## Screening films with (110) faces by ionisation energy

The task is to pick from 14 films with (110) faces the one whose ionisation energy is 6.23 eV, to within 0.10 eV. Each candidate in turn is calculated with r2SCAN, using VASP.

From earlier calculations, the candidates have these band gaps:

```
candidate     crystal structure             film  band gap (eV)
Sc4InN5(110)             I4/mmm            9.1 Å            1.2
ZnTe(110)           zinc blende           17.5 Å            2.1
ZnS(110)            zinc blende            7.6 Å            3.0
Zn2CdO3(110)             Cmc2_1           10.1 Å            1.1
ThCl4(110)             I4_1/amd            9.0 Å            4.1
CuBr(110)           zinc blende           10.1 Å            1.4
SiGe2Sn(110)              I-42d  8.4 Å, H-capped            1.4
InAgS2(110)               I-42d            8.4 Å            1.6
CdS(110)            zinc blende            6.2 Å            2.2
HfSi2C3(110)             Cmc2_1            5.0 Å            1.3
SiGe(110)           zinc blende  3.9 Å, H-capped            2.4
HfSnS4(110)                Imma            5.1 Å            1.6
HgS(110)            zinc blende           12.5 Å            0.7
BSi2As(110)               I-42d            3.6 Å            0.4
```

Earlier results for films with (110) faces link the two properties: a larger band gap usually means a higher ionisation energy. We use this to choose. SiGe(110) is tried first. Its ionisation energy is 5.14 eV. Since the value is too low, the next candidate has a larger band gap. That is ZnS(110), with 3.0 eV. Its result is 6.33 eV. The target was 6.23 eV, and this crystal meets it. We stop after two runs.